The question here is which thickness of a hydrogen-capped film with (110) faces gives GeSn (zinc blende) an ionisation energy of 4.83 eV, to within 0.02 eV. Calculations with r2SCAN+rVV10, run in VASP 6.6.1, are used to answer it. The structures used here had been relaxed beforehand with a different method, PBE. Within this protocol, a run can be made at each of 4.4, 6.6, 8.8 and 11 Å, and at no setting outside this list.

Run 1 is made at 11 Å. It gives 4.62 eV. The starting setting was the most extreme one available, and the value it produced was too low. It follows that the answer must lie among the settings on one side only. The next step therefore takes 8.8 Å, with the result 4.69 eV. The change was in the right sense but too small. A run further along, at 6.6 Å, returns 4.82 eV. The deviation from the target is now within the tolerance. The search therefore ends after three runs.

For reference, every run from the steps above is collected here in the order it was made.

| thickness (Å) | ionisation energy (eV) |
|---|---|
| 11 | 4.62 |
| 8.8 | 4.69 |
| 6.6 | 4.82 |